For AlInSbAs (Pmm2), the biaxial strain in the (100) plane is sought that gives a strain normal to the plane of -1.69 % to within 0.20 %. Each setting is evaluated with PBE in GPAW 26.7.0. Calculations are available only at -3, -1.5, +1.5 and +3 %, so the question can be answered only for these settings.

At -1.5 %, the initial calculation yields 1.05 %. It is known that a crystal that is stretched in a plane usually gets thinner across it. With the current value too high, the search therefore continues at +3 %, where the result is -1.71 %. In total two runs were needed, as this result falls within the tolerance. An interpolation between the calculated points places exactly -1.69 % at about +2.97 %.